# Searching point defects in crystals that contain oxygen for a wanted change in volume per atom

Which of 14 point defects in crystals that contain oxygen has a change in volume per atom of 1.6 %, within 0.2 %? To find out, we run PET-MAD-S 1.6 calculations in UPET 0.3.1, one candidate per run.

We can write down the distance to the site's neighbours for each candidate, since earlier calculations already give it:

```
candidate	crystal structure	defect	mean distance to neighbours (Å)
KNaLi6Pb2O8	P1	Ag-doped, cell of 36 atoms	2.2754
ReMoO6	P4mm	V-doped, cell of 32 atoms	1.9037
HfNbO4	P-4m2	Zr-doped, cell of 24 atoms	2.0628
BaTiO3	R3m	Cs-doped, −1.6% biaxial strain in the (0001) plane, cell of 35 atoms	2.9167
RuWO5	Amm2	10% F	2.1375
CuO	P4_2/mmc	6.25% N	1.8898
MgZnAl4O8	F-43m	F-doped, cell of 28 atoms	2.0538
WO3	Im-3	Ta-doped, cell of 32 atoms	1.9492
MgZn4CdO6	P3m1	Al-doped, cell of 36 atoms	1.8033
BaBiO3	C2/m	25% As	1.8749
BaCaGa4O8	Imm2	6.25% Cl	2.3214
Ru3WO8	R-3	12.5% F	2.1072
BaRuO3	R-3m	Sb-doped, cell of 30 atoms	1.9947
LaCuO3	R-3c	25% Cd	2.1294
```

We can lean on earlier results here. For point defects in crystals that contain oxygen, a larger distance to the site's neighbours mostly comes with a larger change in volume per atom.

The search opens with Ag-doped KNaLi6Pb2O8, with a change in volume per atom of 3.0 %.

The value is too high. A crystal with a smaller distance to the site's neighbours is taken next, RuWO5 with 10% F (2.1375 Å), and gives 1.5 %.

So this is the crystal we were looking for.